# Looking through films that contain sulfur for the right electron affinity

Among 10 films that contain sulfur, I'm looking for one whose electron affinity comes to 3.92 eV, within 0.09 eV. Method: PBE in ABINIT 10.8.3, one candidate per run.

From earlier calculations, the band gap of each candidate is already known:

<table>
<tr><th>candidate</th><th>crystal structure</th><th>film</th><th>band gap (eV)</th></tr>
<tr><td>BaS(001)</td><td>rock salt</td><td>9.6 Å</td><td>2.2</td></tr>
<tr><td>Zn2Cd2HgS5(11-20)</td><td>R3m</td><td>6.1 Å</td><td>1.6</td></tr>
<tr><td>Al2S3(10-11)</td><td>R-3c</td><td>5.0 Å</td><td>2.0</td></tr>
<tr><td>LaBiS3(11-20)</td><td>P3m1</td><td>4.6 Å</td><td>1.6</td></tr>
<tr><td>MgZnS2(001)</td><td>–</td><td>10 Å, Zn at the surface</td><td>0.4</td></tr>
<tr><td>AgGaS2(110)</td><td>I-42d</td><td>4.1 Å</td><td>2.4</td></tr>
<tr><td>RbNaS(111)</td><td>–</td><td>9 Å, Na at the surface</td><td>1.6</td></tr>
<tr><td>Li4SeS(11-20)</td><td>R-3m</td><td>10.4 Å</td><td>3.1</td></tr>
<tr><td>Rb2S(111)</td><td>–</td><td>9 Å, Rb at the surface</td><td>1.7</td></tr>
<tr><td>CaMgS2(001)</td><td>–</td><td>10 Å, Ca at the surface</td><td>2.6</td></tr>
</table>

Earlier results for films that contain sulfur show that those with a larger band gap mostly have a smaller electron affinity. That guides which candidate to try.

Candidate 1 is BaS(001), with an electron affinity of 2.04 eV. The result is below the target, so the next candidate should have a smaller band gap. LaBiS3(11-20) has 1.6 eV and comes out at 3.93 eV. This result fits, so this crystal is the answer and the search ends.